**On the pressure required for a chosen density in ZrHfSnO6 (P3m1)**

The aim is to find the pressure at which ZrHfSnO6 (P3m1) has a density of 8.347 g/cm³, to within 0.020 g/cm³. Each run uses PBE in Quantum ESPRESSO. Results can be obtained at 0, 5, 10 and 15 GPa, but not at intermediate settings.

The search begins at 0 GPa, which gives 8.006 g/cm³. So far the result is too low. It is known that pressure raises the density. The search therefore moves to 5 GPa, which gives 8.183 g/cm³.

A straight line through the last two runs reaches the target at about 9.6 GPa. The nearest available setting is 10 GPa, which gives 8.347 g/cm³. This meets the tolerance. The search is complete.